Which of these 12 films with (10-10) faces that contain tellurium has a work function of 3.7 eV, within 0.1 eV? The work function is calculated with PBEsol in VASP, one candidate at a time. Here is the mean nearest-neighbour distance for each candidate, taken from earlier calculations.

\begin{tabular}{lrrr}
\hline
candidate & crystal structure & film & mean nearest-neighbour distance (Å) \\
\hline
PdTe2(10-10) & CdI2 type & 17.5 Å & 2.657 \\
ZnCoTe2(10-10) & P-3m1 & 14.5 Å & 2.584 \\
Mn3FeTe4(10-10) & P-3m1 & 7.1 Å & 2.613 \\
Sn3Te2Se(10-10) & P-3m1 & 3.8 Å & 2.849 \\
RhTe2(10-10) & CdI2 type & 16.9 Å & 2.596 \\
Pt2Te3S(10-10) & – & 14 Å, S at the surface & 2.583 \\
NiTe(10-10) & NiAs type & 10.3 Å & 2.567 \\
Ni4Te3S(10-10) & – & 14 Å, S at the surface & 2.531 \\
ZnNiTe2(10-10) & P-3m1 & 14.6 Å & 2.629 \\
SnPb2Te2Se(10-10) & P-3m1 & 3.8 Å & 2.905 \\
ZrTe(10-10) & NiAs type & 9.6 Å & 2.800 \\
LuTe(10-10) & NiAs type & 10.4 Å & 2.919 \\
\hline
\end{tabular}

Among films with (10-10) faces that contain tellurium, a larger mean nearest-neighbour distance has mostly gone with a smaller work function in earlier results, and the search uses that as a guide. Starting with NiTe(10-10), we get 4.7 eV. That is too high, so next comes a crystal with a larger mean nearest-neighbour distance: ZrTe(10-10), at 2.800 Å. It gives 3.7 eV. This crystal is the one we were after, and the search ends.